Which of 12 crystals that contain germanium has a band gap of 4.7 eV, within 0.2 eV? To answer this, the band gap of one candidate after another is calculated with DD-RSH-CAM in the unnamed plane-wave code. Structural relaxation was carried out in advance with r2SCAN, and the values were calculated for those structures. Each candidate's mean atomic mass, which is already available, is given in the table below.

| candidate | structure | mean atomic mass (u) |
|---|---|---|
| Zr2SiGeO8 | I-4 | 34.3 |
| GeO2 | rutile | 34.9 |
| Sc2Ge2O7 | C2/m | 31.6 |
| MgGeO3 | Cmcm | 29.0 |
| GeSnO4 | I4_1md | 42.6 |
| GeO2 | P3_121 | 34.9 |
| Zr2TiGeO8 | I-4 | 35.9 |
| ZnGeP2 | I-42d | 50.0 |
| Hf2GeN4 | I-42d | 69.4 |
| Ge3SnO8 | Immm | 38.7 |
| GeF3 | Fm-3m | 32.4 |
| Zr2GeSnO8 | I-4 | 41.8 |

In earlier results for crystals that contain germanium, candidates with a higher mean atomic mass have mostly had a smaller band gap. This is used here to narrow the choice.

For Hf2GeN4, the first candidate, the result is 3.1 eV. The result lies below the target, so the next choice is GeSnO4, with a lower mean atomic mass of 42.6 u. This gives 4.6 eV. This crystal meets the requirement, and the search is complete after two runs.